The task here is to find, among 13 crystals that contain palladium, a crystal whose longitudinal speed of sound is 3.81 km/s within 0.08 km/s. Each candidate is calculated in turn with PET-OMat-S in UPET 0.3.1.

The following table gives the volume per atom for each candidate. All values come from earlier calculations.

| candidate | volume per atom (Å³) |
|---|---|
| InCoAgPd (P3m1) | 16.7 |
| PdPtTe4 (P-3m1) | 25.8 |
| Ca2CdPd (Amm2) | 27.0 |
| Pd3Ir (Cu3Au type) | 15.0 |
| YNbPd (I4mm) | 20.9 |
| Sr2Au3PdGe4 (Ibam) | 21.7 |
| MnFe2Pd3 (P2/m) | 14.2 |
| MnFe3Pd2Pt2 (Pmmm) | 14.1 |
| Ni2PdPt (P4mm) | 13.2 |
| Co2AuPdGe4 (Pm) | 15.5 |
| MnCo2Ni4Pd (Pmm2) | 11.6 |
| Co2NiPd (P4/mmm) | 12.1 |
| PdIrSi2 (Pmc2_1) | 14.8 |

The search is guided by a trend seen in earlier results for crystals that contain palladium, namely that those with a larger volume per atom mostly have a lower longitudinal speed of sound.

The first candidate is PdPtTe4. Its longitudinal speed of sound is 3.18 km/s. Too low. Following the rule of thumb, we move to a smaller volume per atom and calculate Sr2Au3PdGe4 (21.7 Å³), which gives 3.30 km/s. We are below the target, so a crystal with a smaller volume per atom comes next. For InCoAgPd, with 16.7 Å³, the value is 3.82 km/s. Since the result falls within the tolerance, the search ends with this crystal.